The volume per atom of TiNiSi4 (Amm2) is to reach 12.0 Å³, within 0.1 Å³, by choice of the pressure. Runs use LDA in CP2K 2026.2. The settings open to calculation are 0, 2, 4 and 8 GPa, and no others.

At 4 GPa the result is 12.4 Å³. So far the result is too high, and because pressure lowers the volume per atom, the search moves to 8 GPa: 12.1 Å³. That meets the target: 8 GPa, with 12.1 Å³.